### Transverse speed of sound of HfC (rock salt) as a function of share of Hf replaced by Nb

The aim was to find the share of Hf replaced by Nb for which the transverse speed of sound of HfC (rock salt) equals 5.105 km/s within 0.060 km/s. All runs used PBEsol in VASP. Calculations are available only at the following settings: 0, 25, 50 and 100 %.

At 50 %, the calculation gives 4.418 km/s. This is too low, and since the direction of change is not yet known, a second run was made at 25 %. It gives 4.177 km/s. The previous change moved the value away from the target. A run on the opposite side, at 100 %, yields 5.104 km/s. The target is thus met at 100 %, where the calculation gives 5.104 km/s.